**Tuning the band gap of ZnCd2Te2Se (Imm2) by biaxial strain in the (100) plane**

The band gap of ZnCd2Te2Se (Imm2) should come to 0.15 eV, within 0.02 eV. The biaxial strain in the (100) plane that achieves this is sought with LDA in CP2K 2026.2. The available settings are 0, +1, +2 and +3 %, and nothing in between can be run.

Starting at 0 % yields 0.54 eV. Already at an end of the range, the first run gave a value that is too high. That leaves settings on one side only. Next is +1 %, which gives 0.41 eV.

By a linear estimate, the target lies near +3.0 %. The next run uses the nearest setting, +3 %, and returns 0.16 eV. Here the search ends, since the result is within the tolerance.